Selection by elastic constant C12 among crystals of the Cu3Au type that contain silver

The aim is to find which of 9 crystals of the Cu3Au type that contain silver has an elastic constant C12 of 88.77 GPa, within 5.00 GPa. The elastic constant C12 is calculated for one candidate at a time with PET-OMAD-S in UPET.

Values of formation energy from earlier calculations are available for all candidates and are given below.

```json
[
  {"candidate": "Al3Ag", "formation energy (eV/atom)": 0.0271},
  {"candidate": "CuAg3", "formation energy (eV/atom)": 0.0729},
  {"candidate": "Ag3Sn", "formation energy (eV/atom)": -0.0338},
  {"candidate": "ZnAg3", "formation energy (eV/atom)": -0.0473},
  {"candidate": "V3Ag", "formation energy (eV/atom)": 0.3562},
  {"candidate": "InAg3", "formation energy (eV/atom)": -0.0507},
  {"candidate": "Ag3Bi", "formation energy (eV/atom)": 0.0643},
  {"candidate": "AgPt3", "formation energy (eV/atom)": 0.0291},
  {"candidate": "AgMo3", "formation energy (eV/atom)": 0.4241}
]
```

Among crystals of the Cu3Au type that contain silver, earlier calculations indicate that those with a higher formation energy generally also have a higher elastic constant C12, and the selection was made on this basis.

The search begins with ZnAg3, which gives 94.74 GPa. The result lies above the target, so InAg3, whose formation energy is lower at -0.0507 eV/atom, is calculated next. It yields 86.50 GPa. As the result lies within the tolerance, the search ended with this crystal.